We determine the pressure for which the basal-plane Drude plasma energy of Y (hcp) equals 3.795 eV within 0.070 eV, and we do so by running PBE calculations in VASP. Our runs are limited to the settings 0, 2, 4 and 8 GPa.

The search starts at 0 GPa, where the result is 3.299 eV. I start at one end of the range, and the result falls short. This leaves settings on one side only. With 2 GPa, the value becomes 3.479 eV.

We fit a straight line to the last two runs and find the target at roughly 5.5 GPa. Running at 4 GPa, the nearest available setting, gives 3.665 eV. The direction is right but the step is too small. At 8 GPa, further along, the result is 4.016 eV. Settings 4 GPa and 8 GPa sit next to each other, and their results enclose 3.795 eV. Neither one is close enough, so the search ends without a match. The nearest result comes from 4 GPa (3.665 eV). Interpolating linearly between them gives about 5.5 GPa.

The following table summarises each run of this search in the order it takes place.

```json
[
  {"pressure (GPa)": 0, "basal-plane Drude plasma energy (eV)": 3.299},
  {"pressure (GPa)": 2, "basal-plane Drude plasma energy (eV)": 3.479},
  {"pressure (GPa)": 4, "basal-plane Drude plasma energy (eV)": 3.665},
  {"pressure (GPa)": 8, "basal-plane Drude plasma energy (eV)": 4.016}
]
```